Which biaxial strain in the (001) plane sets the band gap of Li2GePbS4 (I-4) to a given value

Question: at what biaxial strain in the (001) plane does the band gap of Li2GePbS4 (I-4) reach 1.073 eV, within 0.006 eV? I answered this with PBEsol calculations in GPAW 26.7.0. There are no runs outside -3, -2, -1 and 0 %, so intermediate settings cannot be checked.

First run, at −1 %: 1.150 eV.

That is too high, and one run does not show which direction helps, so I ran 0 % as well: 1.190 eV.

The last two runs, joined by a straight line, reach the target at roughly −2.9 %. At −3 %, the nearest possible setting, the result is 1.071 eV.

That is within the tolerance of the target, so the search stops here after three runs.

Below is the complete record of runs, in chronological order.

| strain (%) | band gap (eV) |
|---|---|
| −1 | 1.150 |
| 0 | 1.190 |
| −3 | 1.071 |